You wanted to know what strain along [001] under uniaxial stress brings the uniaxial stress of FeWO4 (P2/c) to −1.5 GPa, give or take 0.3 GPa. I ran PET-OMat-S calculations in UPET 0.3.1 to find out. The calculations can only be run at -1.6, -0.8, +0.8 and +1.6 %.

A first calculation at +0.8 % came out at 1.4 GPa. Because more stretching needs more tensile stress, a value that is too high tells you which side of the range to search. I therefore went to −1.6 % and got −2.8 GPa.

A straight line through the last two runs reaches the target at about −0.86 %. The nearest available setting is −0.8 %, which gave −1.4 GPa. That falls within the tolerance, so no further runs were needed.